Goal: a change in volume per atom of 0.94 %, to within 0.10 %. The candidates are 14 point defects in crystals that contain arsenic. PET-MAD-S 1.6 calculations in UPET are run for one at a time.

Each candidate has a known distance to the site's neighbours. These values come from earlier calculations and are listed below.

<table>
<tr><th>candidate</th><th>crystal structure</th><th>defect</th><th>mean distance to neighbours (Å)</th></tr>
<tr><td>CuAsS</td><td>Pnma</td><td>Si-doped, cell of 24 atoms</td><td>2.3349</td></tr>
<tr><td>NiPtAs4</td><td>P2_1/c</td><td>Ge-doped, cell of 24 atoms</td><td>2.4655</td></tr>
<tr><td>CdAs2</td><td>I4_122</td><td>In-doped, cell of 24 atoms</td><td>2.7584</td></tr>
<tr><td>AlGa2As2N</td><td>Pm</td><td>Zn-doped, cell of 24 atoms</td><td>2.3379</td></tr>
<tr><td>SrCu4As2</td><td>R-3m</td><td>K-doped, cell of 28 atoms</td><td>3.3931</td></tr>
<tr><td>InPd5As</td><td>P4/mmm</td><td>Ga-doped, cell of 28 atoms</td><td>2.5112</td></tr>
<tr><td>GaB2As3</td><td>P3m1</td><td>25% Si</td><td>2.3453</td></tr>
<tr><td>GaInAsN</td><td>R3m</td><td>Hg-doped, cell of 28 atoms</td><td>2.4353</td></tr>
<tr><td>In6SbAs5</td><td>Pm</td><td>Si-doped, cell of 24 atoms</td><td>2.5708</td></tr>
<tr><td>Al2AsP</td><td>R3m</td><td>25% Ge, −1.2% biaxial strain in the (0001) plane</td><td>2.4015</td></tr>
<tr><td>GaInAs2</td><td>P-4m2</td><td>Zn-doped, cell of 32 atoms</td><td>2.4448</td></tr>
<tr><td>Ga4As3P</td><td>R3m</td><td>8.33% Te</td><td>2.6684</td></tr>
<tr><td>Ga3In3As4P2</td><td>C222</td><td>C-doped, cell of 24 atoms</td><td>2.1406</td></tr>
<tr><td>GaInAsP</td><td>P3m1</td><td>12.5% Si</td><td>2.4516</td></tr>
</table>

Among point defects in crystals that contain arsenic, a larger distance to the site's neighbours mostly goes with a larger change in volume per atom. Earlier results show this. We use it to pick the next candidate.

Candidate one is In-doped CdAs2. Its calculated change in volume per atom is 0.42 %.

The value is below the target. Next is K-doped SrCu4As2, with a larger distance to the site's neighbours of 3.3931 Å. It gives 0.88 %.

That is close enough to 0.94 %. The search ends after two runs.